### Selecting from films with (11-20) faces that contain nitrogen by electron affinity

The question is which of 11 films with (11-20) faces that contain nitrogen reaches an electron affinity of 3.721 eV, within 0.080 eV. We answer it by calculating one candidate after the other with PBE in VASP.

For each candidate, the table lists the band gap from earlier calculations.

| candidate | crystal structure | film | band gap (eV) |
|---|---|---|---|
| In5As4N(11-20) | R3m | 6.3 Å | 0.47 |
| ZnSiN2(11-20) | R3m | 9.3 Å | 1.13 |
| MgAl2N2(11-20) | R-3m | 9.1 Å | 0.83 |
| ZnGeN2(11-20) | P3m1 | 4.8 Å | 0.46 |
| Al5In2N7(11-20) | – | 11 Å, In at the surface | 1.29 |
| CaZrPN(11-20) | R3m | 3.5 Å | 1.71 |
| BN(11-20) | wurtzite | 3.8 Å | 2.17 |
| In3AsPN(11-20) | P3m1 | 8.1 Å | 0.56 |
| MgSnN2(11-20) | P3m1 | 8.6 Å | 0.20 |
| InN(11-20) | wurtzite | 7.2 Å | 0.53 |
| Y2ScAlN4(11-20) | R-3m | 6.6 Å | 1.30 |

A useful guide comes from earlier results for films with (11-20) faces that contain nitrogen. Those with a larger band gap mostly have a smaller electron affinity, so we pick candidates with this in mind.

The search opens with In3AsPN(11-20). Its electron affinity is 4.490 eV. The value lies above the target. Moving to a larger band gap, we calculate ZnSiN2(11-20), whose band gap is 1.13 eV, and get 4.275 eV. The result is above the target. We therefore try Y2ScAlN4(11-20), with a larger band gap of 1.30 eV, and obtain 1.987 eV. A linear estimate from the last two results points to a band gap of about 1.17 eV. Of those left, Al5In2N7(11-20) is nearest at 1.29 eV. It gives 3.761 eV. We have found it: Al5In2N7(11-20), with 3.761 eV, after four runs.